Crystals of space group Fm-3m that contain oxygen: a search by shear modulus

I look among 9 crystals of space group Fm-3m that contain oxygen for one with a shear modulus of 97.9 GPa, within 2.0 GPa. Each candidate is calculated separately with PET-OMAD-S in UPET. Here is the mean nearest-neighbour distance of each candidate, as known from previous calculations.

| candidate | mean nearest-neighbour distance (Å) |
|---|---|
| Sr6SnPbO2 | 2.763 |
| Ba2NbAlO6 | 2.139 |
| Ba2YBiO6 | 2.289 |
| K2TaVO6 | 2.070 |
| WMoO6 | 1.898 |
| Ba2ZrTiO6 | 2.171 |
| Rb2NbBiO6 | 2.189 |
| RbW2O6 | 2.032 |
| Ba2YTaO6 | 2.211 |

In earlier results for crystals of space group Fm-3m that contain oxygen, the mean nearest-neighbour distance and the shear modulus mostly move in opposite directions: a larger mean nearest-neighbour distance usually means a lower shear modulus. I let this guide the search. The first candidate is Sr6SnPbO2, and its shear modulus comes out as 36.2 GPa. Too low. The next candidate should have a smaller mean nearest-neighbour distance, so I pick Ba2YTaO6 (2.211 Å), which gives 79.2 GPa. By a straight line through the two latest results, the target should lie at a mean nearest-neighbour distance near 1.971 Å. The remaining crystal closest to this is RbW2O6 (2.032 Å). Its result is 134.1 GPa. From a linear estimate through the last two results, I expect the target near a mean nearest-neighbour distance of 2.150 Å. The closest remaining candidate is Ba2NbAlO6, at 2.139 Å. It yields 96.3 GPa. With this result I have found the crystal I was looking for.